## MnFe2Ni7Pd2 (Pmm2): finding the right strain along [010] under uniaxial stress for a target uniaxial stress

Here's the question. At what strain along [010] under uniaxial stress does the uniaxial stress of MnFe2Ni7Pd2 (Pmm2) reach 2.313 GPa, within 0.200 GPa? We answer it with SevenNet-l3i5 calculations in SevenNet 0.13.0. The choices are -1.6, -0.8, +0.8 and +1.6 %. Those are the only settings we can run.

We start at +0.8 %. That gives 1.068 GPa. Right now we are too low. Here is the physics: more stretching needs more tensile stress. That points to +1.6 %. The result is 2.173 GPa. That is inside the tolerance. We end the search after two runs.